**Adjusting biaxial strain in the (0001) plane to reach a given maximum zone-centre phonon frequency without LO shift in C (R-3m)**

This search finds the biaxial strain in the (0001) plane for which C (R-3m) reaches a maximum zone-centre phonon frequency without LO shift of 1468 cm⁻¹, with a tolerance of 10 cm⁻¹. Runs use rev-vdW-DF2 in VASP 6.6.1. Only the following settings are available for runs: -2, -1, 0, +1 and +2 %.

The search begins at -2 %, with a result of 1675 cm⁻¹. The first run already used a setting at the end of the range, and its value came out too high. That leaves only the settings on one side of it, so the next run uses 0 %. It gives 1553 cm⁻¹.

From a straight line through the last two points, the target lies near +1.4 %. At +1 %, the nearest setting, the result is 1494 cm⁻¹. Right direction, too short a step. At +2 % the result is 1437 cm⁻¹. Look at +1 % and +2 %. No other setting lies between them. The target of 1468 cm⁻¹ falls between their results. But both results miss the tolerance. So the search ends with +1 % as the closest, at 1494 cm⁻¹. Drawing a straight line between the two results gives about +1.5 %.